Finding the biaxial strain in the (0001) plane that gives Li2TaNbO6 (R-3) a target volume per atom

At which biaxial strain in the (0001) plane does the volume per atom of Li2TaNbO6 (R-3) come to 10.32 Å³, within 0.03 Å³? To answer this, PBEsol calculations are run in VASP at several settings. Only the settings -2, -1, 0, +1 and +2 % can be computed.

The starting point is 0 %, and the result there is 10.58 Å³.

So far the value is too high. It is known that stretching a crystal usually gives it more volume, and this points to -2 % as the next setting. The run there returns 10.31 Å³. The search is complete after two runs, because this value is within the tolerance.